The target is a band gap of 2.02 eV within 0.10 eV. Candidates are 13 crystals that contain tin, calculated successively with PBE in VASP. From earlier calculations, the candidates have the following mean nearest-neighbour distances:

```
candidate           mean nearest-neighbour distance (Å)
AgSn2SbO6 (R3)                                    2.097
Hf3SnO8 (P-43m)                                   2.073
SnPb3SeS3 (Pm-3m)                                 3.016
Zr3Sn3N8 (R-3m)                                   2.128
ZnSnBiSb (R3m)                                    2.951
Pt4Si3Sn3 (P-6m2)                                 2.619
Ca9GeSn2O3 (P-3m1)                                2.603
SrSnS3 (R3m)                                      2.766
TiGeSnC (Pmm2)                                    2.224
Ge2SnO6 (C222)                                    1.773
HfZn2SnO6 (Cm)                                    1.986
Si2GeSnO8 (Pm)                                    1.851
SnPbBiP (R3m)                                     2.809
```

Earlier results for crystals that contain tin show that a larger mean nearest-neighbour distance mostly goes with a smaller band gap, which guides the choice.

For Ge2SnO6, the first candidate, the band gap is 2.38 eV. This is too high, so a crystal with a larger mean nearest-neighbour distance follows: Si2GeSnO8 (1.851 Å), giving 1.98 eV. This crystal fulfils the requirement, and the search is complete after two runs.